**Choice of thickness of a film with (11-20) faces for a target mean nearest-neighbour distance of ZrNbN2 (P-6m2)**

We search for the thickness of a film with (11-20) faces that brings the mean nearest-neighbour distance of ZrNbN2 (P-6m2) to 2.1650 Å, within 0.0040 Å, using PET-OMat-S calculations in UPET. The available settings are limited to 4.6, 6.1, 7.6 and 9.1 Å.

The run at 6.1 Å comes first and gives 2.1166 Å. Too low, and the direction is not yet known. A probe at 4.6 Å gives 2.0758 Å.

The last step went the wrong way, so 9.1 Å, on the other side, is next. It gives 2.1639 Å. This lies within the tolerance, and the search is complete.